Locating a target maximum instantaneous d-shell moment among crystals that contain manganese

A maximum instantaneous d-shell moment of 2.6 μB, to within 0.1 μB, is the aim of a search among 11 crystals that contain manganese. Candidates are calculated one at a time with PBEsol+DMFT in w2dynamics 1.1.5 on the bands of Quantum ESPRESSO 7.5. Relaxation of the structures had been carried out beforehand with PBEsol. The DMFT results are for the paramagnetic state at 600 K. The table below lists the maximum lasting d-shell moment of the candidates as known from earlier calculations.

| candidate | max. lasting moment of a d shell (μB) |
|---|---|
| Mn3Al (P6_3/mmc) | 1.4 |
| MnCo (R-3m) | 0.9 |
| MnRu (CsCl type) | 3.0 |
| MnNi6Sn (P4/mmm) | 3.4 |
| CaMnAsF (P4/nmm) | 4.3 |
| MnAl2Si (P6_3/mmc) | 0.2 |
| MnCo5Pt2 (I4/mmm) | 3.3 |
| TiMnCo4Sn2 (P4/mmm) | 3.6 |
| MnFeCo2Ni (Fmm2) | 1.7 |
| Ti2MnAl2FePd2 (P-4m2) | 0.7 |
| Mn4Co3Ni (P4/mmm) | 3.4 |

Among crystals that contain manganese, a larger maximum instantaneous d-shell moment is mostly seen where the maximum lasting d-shell moment is larger, according to earlier results. This guides the selection.

1. A maximum instantaneous d-shell moment of 3.7 μB is obtained for the first candidate, TiMnCo4Sn2.
2. The result exceeds the target, and a candidate with a smaller maximum lasting d-shell moment is therefore chosen, namely MnFeCo2Ni (1.7 μB). It yields 2.6 μB.

With this result, the search is concluded. This crystal meets the target.